Searching crystals of space group I-4m2 that contain phosphorus for a target band gap

Which of 11 crystals of space group I-4m2 that contain phosphorus has a band gap of 0.4 eV, within 0.1 eV? We compute the band gap one candidate at a time with PBE+D3(BJ) in CP2K. Each candidate's mean nearest-neighbour distance, from earlier calculations:

```
candidate  mean nearest-neighbour distance (Å)
AlSb2P3                                  2.511
Al3As2P                                  2.416
AlIn2P3                                  2.464
Ga2InB2P5                                2.182
In3Sb2P                                  2.723
GaIn2AsP2                                2.497
GaSb2AsP2                                2.534
In2CuPS2                                 2.422
AlGa2P3                                  2.362
Ga2InP3                                  2.407
Al2GaAsP2                                2.382
```

The choice is guided by earlier results for crystals of space group I-4m2 that contain phosphorus: where the mean nearest-neighbour distance is larger, the band gap is mostly smaller.

The search begins with Ga2InP3, at 1.1 eV.

Since the value is too high, we pick GaSb2AsP2 with its larger mean nearest-neighbour distance (2.534 Å) and obtain 0.0 eV.

The last two results, joined by a straight line, suggest a mean nearest-neighbour distance of roughly 2.488 Å. The remaining candidate nearest to it, GaIn2AsP2 at 2.497 Å, yields 0.3 eV.

That matches 0.4 eV within tolerance, and this crystal is the one looked for, found after three runs.